Searching among crystals of space group I-42m for a chosen band gap

The task is to pick, from 11 crystals of space group I-42m, a crystal with a band gap of 1.950 eV within 0.200 eV. We calculate the band gap with PBEsol in Quantum ESPRESSO 7.5, one candidate at a time.

Earlier calculations give the formation energy for every candidate, as listed in the following table.

| candidate | formation energy (eV/atom) |
|---|---|
| BaSrHf2O6 | -3.4746 |
| AlGaBi2Sb4 | 0.1659 |
| TiCu4S4 | -0.6530 |
| ZrHf2TiS8 | -1.3417 |
| ZrGe3O8 | -2.0494 |
| ZrHfNb2O8 | -2.9840 |
| CaLi2GeO4 | -2.3365 |
| CaLi2PbO4 | -1.8705 |
| KTi2BiO6 | -2.4755 |
| Ag3AsS4 | -0.0764 |
| GaIn3Bi4 | 0.0079 |

Earlier results help here. Among crystals of space group I-42m, those whose formation energy is higher mostly have a band gap that is smaller, and this guides the choice. For CaLi2GeO4, the first candidate, the result is 4.248 eV. The value lies above the target, so the next candidate should have a higher formation energy. We choose TiCu4S4 (-0.6530 eV/atom) and obtain 1.396 eV. Following a straight line through the previous two results leads to a formation energy of about -0.9800 eV/atom, so the next candidate is ZrHf2TiS8, at -1.3417 eV/atom. It gives 0.607 eV. Here the rule of thumb fails: ZrHf2TiS8 lies further from the target, which shows that the formation energy is not the only factor. Being below the target, this points to a lower formation energy, so we try ZrGe3O8 at -2.0494 eV/atom. It yields 1.888 eV. It matches the target of 1.950 eV, and the search stops with this crystal.